At which biaxial strain in the (10-10) plane does Cu2AgAu (P3m1) reach an in-plane stress of -1.69 GPa, to within 0.30 GPa? This is settled by EAM calculations run in LAMMPS. Runs can be done at -2.4, -1.2, +1.2 and +2.4 % only.

At +2.4 %, the first calculation returns 3.07 GPa.

With the value too high and the fact that more stretching needs more tensile stress, -1.2 % is the next setting to run. It yields -1.81 GPa.

Close enough to -1.69 GPa. Done after two runs.

Exactly -1.69 GPa would correspond to about -1.11 %, interpolated between runs.